Finding the biaxial strain in the (11-20) plane that gives GeTe (R3m) the wanted maximum zone-centre phonon frequency without LO shift

We looked for the biaxial strain in the (11-20) plane at which the maximum zone-centre phonon frequency without LO shift of GeTe (R3m) comes to 130 cm⁻¹, give or take 1 cm⁻¹. All runs were done with LDA in SIESTA 5.4.2. The available runs cover 0, +1, +2 and +3 %, and nothing in between or beyond.

The search begins at 0 %, with a result of 122 cm⁻¹. At the end of the range, the first run gave a value that is too low. That leaves settings on one side only. Next is +1 %, which gives 126 cm⁻¹.

The last two points, joined by a straight line, hit the target at about +2.0 %. At +2 %, the nearest setting on offer, the result is 130 cm⁻¹. That is within the tolerance, so the search stops here.